Finding the biaxial strain in the (001) plane that gives TiCrCN (Cm) a prescribed maximum atomic spin moment

The question to be answered is at which biaxial strain in the (001) plane the maximum atomic spin moment of TiCrCN (Cm) reaches 2.345 μB, within 0.005 μB. It is answered by calculations with r2SCAN+rVV10 in VASP 6.6.1. All structures used here had been relaxed beforehand, with PBEsol. The settings at which a calculation may be performed are restricted to -1.5, -0.75, 0, +0.75 and +1.5 %.

A starting value of 2.292 μB is obtained at 0 %. A value below the target is obtained, and a second point is needed to see the trend. At +0.75 %, the result is 2.318 μB. If the last two points are joined by a straight line, the target is met at roughly +1.53 %. At +1.5 %, the nearest setting that can be used, the result is 2.343 μB. This meets the target: at +1.5 %, the value is 2.343 μB.